Task: find the biaxial strain in the (10-10) plane at which the strain normal to the plane of ZnSe (wurtzite) reaches -2.2 % within 0.2 %, using Stillinger-Weber calculations in LAMMPS 22 Jul 2025. The search is restricted to the settings -2.4, -1.2, +1.2 and +2.4 %.

A first run at +1.2 % yields -1.1 %. The value is too high. Since a crystal that is stretched in a plane usually gets thinner across it, the next setting is +2.4 %, which gives -2.2 %. The answer is +2.4 %, where the value is -2.2 %, found in two runs.